Screening crystals that contain zirconium by formation energy

We are looking among 10 crystals that contain zirconium for one with a formation energy of -1.429 eV/atom, give or take 0.090 eV/atom. Candidates are calculated one by one with PBEsol in VASP 6.6.1. The volume per atom for each candidate is already known from earlier calculations:

| candidate | volume per atom (Å³) |
|---|---|
| CaZrTiPbO6 (P4mm) | 13.03 |
| K2ZrWSe6 (P4/mmm) | 26.43 |
| ZrTa3C4 (Pmmm) | 11.34 |
| ZrWGe2 (Pmmn) | 16.64 |
| ZrAu (P4/nmm) | 19.32 |
| Zr3Hf2TiN6 (Cm) | 11.28 |
| Zr2TlSbO6 (Amm2) | 14.34 |
| KLaZr2O6 (P4/mmm) | 13.92 |
| Zr4Hf2CS5 (P3m1) | 16.39 |
| Ba2ZrPbO6 (I4/m) | 15.01 |

Earlier work on crystals that contain zirconium gives a useful rule of thumb: larger volume per atom, mostly higher formation energy. That is what steers the next pick. We start with Ba2ZrPbO6. Its formation energy is -2.633 eV/atom. Below target, so on to ZrAu, where the volume per atom is larger (19.32 Å³). It gives -0.585 eV/atom. Linear estimate from the last two results: a volume per atom of about 17.54 Å³. Among the candidates left, ZrWGe2 is closest (16.64 Å³) and gives -0.152 eV/atom. The result for ZrWGe2 moved away from the target, against the rule of thumb, so volume per atom is clearly not the whole story. We carry on. Since the value is too high, we try Zr4Hf2CS5, which has a smaller volume per atom of 16.39 Å³. Result: -1.414 eV/atom. That matches the target of -1.429 eV/atom, and the search ends with this crystal.